### Screening of crystals of the Cu3Au type for a target elastic constant C44

The aim of this search is to identify, among 12 crystals of the Cu3Au type, one whose elastic constant C44 equals 215.9 GPa to within 4.0 GPa. Each candidate was calculated individually with VASP 6.6.1 at the LDA level. Each candidate's mean nearest-neighbour distance is already known from earlier calculations, and the values are tabulated as follows.

| candidate | mean nearest-neighbour distance (Å) |
|---|---|
| GaPt3 | 2.7374 |
| Ag3Au | 2.8379 |
| FeNi3 | 2.4389 |
| Pd3Pb | 2.8323 |
| InPt3 | 2.8093 |
| Pt3Pb | 2.8622 |
| ZnFe3 | 2.4859 |
| HfZn3 | 2.7793 |
| Ti3Hg | 2.8544 |
| FeCo3 | 2.3946 |
| Al3Cu | 2.7311 |
| ZnPt3 | 2.7268 |

The choice of the next candidate draws on earlier results for crystals of the Cu3Au type, in which a larger mean nearest-neighbour distance was mostly accompanied by a lower elastic constant C44. For Pt3Pb, taken first, the result is 66.6 GPa. The result is under the target, so we moved to FeCo3, a crystal with a smaller mean nearest-neighbour distance (2.3946 Å). Its value is 216.1 GPa. This crystal is therefore the one sought, and the search ends here.